The question here is which of the 12 crystals that contain iodine comes to a band gap of 3.5 eV, to within 0.2 eV. Calculations are done one candidate at a time, with PBE in CP2K 2026.2. The crystal structures had been relaxed beforehand with r2SCAN, not with the method used for these calculations.

Each candidate's mean atomic mass, known in advance, is as follows.

| candidate | structure | mean atomic mass (u) |
|---|---|---|
| Cd4CI4 | I4/mmm | 107.69 |
| Li8I7Cl | Fm-3m | 61.20 |
| TaI4 | P4/mcc | 137.71 |
| LiI | rock salt | 66.92 |
| InI | Cmcm | 120.86 |
| Cs2PtI6 | Fm-3m | 135.81 |
| CsI3 | Pnma | 128.40 |
| Li8ICl7 | Fm-3m | 26.91 |
| Li2ICl | P4/mmm | 44.06 |
| KI | Cmcm | 83.00 |
| TlI | Cmcm | 165.64 |
| SrTl2PbI6 | C2/m | 146.50 |

The choice was guided by earlier results for crystals that contain iodine: where the mean atomic mass is higher, the band gap is mostly smaller. The first candidate is TlI, with a band gap of 2.1 eV. With the result too low, the next choice is CsI3, which has a lower mean atomic mass (128.40 u). The calculation gives 1.8 eV. The result for CsI3 moved away from the target, against the rule of thumb, so mean atomic mass does not decide the matter on its own. The search continues. As the result falls short of the target, the next candidate has a lower mean atomic mass. KI (83.00 u) yields 3.5 eV. The search ends with this crystal, whose result is within the tolerance.